Goal: among 15 crystals that contain antimony, find one whose effective hole mass is 0.482 mₑ, allowing 0.020 mₑ either way. We run r2SCAN in VASP for one candidate at a time. The structures used here come from an earlier relaxation with PBEsol.

Here is the minimum direct gap of each candidate, taken from earlier calculations.

```
candidate    structure  minimum direct gap (eV)
NaSrSb           P-62m                     1.42
Al5Sb2P3         I-4m2                     1.21
LiSbSO             R3m                     2.26
NaLaMg4Sb4        P2/m                     0.82
AlInSbP           P3m1                     0.45
BiSbTe2S            Pm                     0.45
KNa4LiSb2         R-3m                     1.03
BaCdSbF         P4/nmm                     0.55
AlGa2InSb4        Pmm2                     0.61
NaV4SbO12          P-1                     1.62
InAlSb2           P3m1                     0.93
AlGaSbP            R3m                     0.86
Al3Ga4SbAs6      I-4m2                     1.16
Cd2Si2Sb3P          C2                     0.81
Al3Sb2As          P3m1                     0.83
```

For crystals that contain antimony, earlier results suggest that the minimum direct gap and the effective hole mass tend to rise together: a larger minimum direct gap mostly means a larger effective hole mass. That guides which candidate to try.

1. We start with AlGaSbP, which gives 0.169 mₑ.
2. That is too low, so we pick a crystal with a larger minimum direct gap next: KNa4LiSb2, whose minimum direct gap is 1.03 eV. It gives 0.483 mₑ.

So this crystal matches within the tolerance, and the search stops here.